The question here is which of 10 crystals of space group R3 has a degree of spin polarisation near the Fermi level of 94.28 %, within 0.90 %. I calculated the degree of spin polarisation near the Fermi level for one candidate at a time with PBE in VASP 6.6.1.

Earlier calculations provide the following values of the mean nearest-neighbour distance for the candidates.

\begin{tabular}{lr}
\hline
candidate & mean nearest-neighbour distance (Å) \\
\hline
FeNi2SbO6 & 1.971 \\
AlRuBi2O6 & 2.041 \\
V2AgSbO6 & 1.961 \\
CdCuGe2O6 & 1.955 \\
ScFe2RuO6 & 1.973 \\
Fe2RuBiO6 & 1.997 \\
V2CdGeO6 & 1.924 \\
VAl2BiO6 & 1.950 \\
ScRu2BiO6 & 2.096 \\
MnFeBi2O6 & 2.035 \\
\hline
\end{tabular}

Earlier results show a tendency among crystals of space group R3: a larger mean nearest-neighbour distance mostly goes with a lower degree of spin polarisation near the Fermi level. This served as a guide for the choice.

I began with MnFeBi2O6, which gave 100.00 %. The value was too high. AlRuBi2O6 has a larger mean nearest-neighbour distance (2.041 Å) and gave 94.58 %. With this result inside the tolerance, this crystal is the one sought, found after two runs.